Finding the biaxial strain in the (001) plane at which Ga2TeSe2 (P1) reaches a given mean nearest-neighbour distance

For Ga2TeSe2 (P1), the biaxial strain in the (001) plane was sought at which the mean nearest-neighbour distance equalled 2.4394 Å to within 0.0010 Å. The runs used r2SCAN in VASP 6.6.1. Only the settings -2.4, 0, +1.2 and +2.4 % were available for the runs.

The first run, at -2.4 %, gave 2.4194 Å. The current value was too low, and stretching a crystal usually moves its atoms apart. Accordingly, +1.2 % was chosen as the next setting. Its run gave 2.4375 Å.

The previous step moved in the right direction without reaching the target, so the search continued at +2.4 %, which gave 2.4400 Å. The tolerance was met at this point, and the search ended. Between the runs made, the value of exactly 2.4394 Å corresponded to about +2.11 %.